This search concerns Ga2HgSe4 (I-4): which biaxial strain in the (110) plane gives a mean nearest-neighbour distance of 2.4381 Å, within 0.0010 Å? Each run is a PET-MAD-S 1.6 calculation in UPET 0.3.1. Only the settings -3, -2, -1 and 0 % are available, so the search is limited to these values.

The search opens with a run at 0 %, which gives 2.4615 Å.

The value so far is too high. Since stretching a crystal usually moves its atoms apart, we move to -1 %, which gives 2.4541 Å.

The linear estimate from the last two runs puts the target near -3.2 %. We run at -3 %, the closest setting available, and get 2.4386 Å.

The result matches the target within the tolerance, so we stop here.